## Locating a crystal of a given mean nearest-neighbour distance among crystals that contain cobalt

The study searches 12 crystals that contain cobalt for one with a mean nearest-neighbour distance of 2.46 Å, within 0.01 Å. We compute the mean nearest-neighbour distance for one candidate after another, using PBEsol in Quantum ESPRESSO. The following table lists the mean atomic mass, known beforehand for every candidate.

| candidate | structure | mean atomic mass (u) |
|---|---|---|
| FeCo6Pt | P4/mmm | 75.57 |
| CoSi | Pnma | 43.51 |
| HfCoSi | half-Heusler | 88.50 |
| CoNi2Mo2 | I4mm | 73.64 |
| Li4Fe3CoSe8 | R-3m | 55.37 |
| CaCo2Ge2 | I4/mmm | 60.64 |
| CoNiSiGe | Pmc2_1 | 54.59 |
| Co2Ni6Si3Ge | P3m1 | 52.24 |
| Zr6Al2Co | P-62m | 73.36 |
| Co3As | Pm-3n | 62.93 |
| CoRuSiGe | P2_1 | 65.18 |
| CoNi2Si | Heusler | 51.10 |

The choice follows a trend in earlier results for crystals that contain cobalt: a higher mean atomic mass usually comes with a larger mean nearest-neighbour distance.

We begin with CoSi, which gives 2.26 Å. Since the value lies below the target, we choose a higher mean atomic mass and calculate CaCo2Ge2 (60.64 u), which gives 2.46 Å. With this result the search finds its crystal and stops after two runs.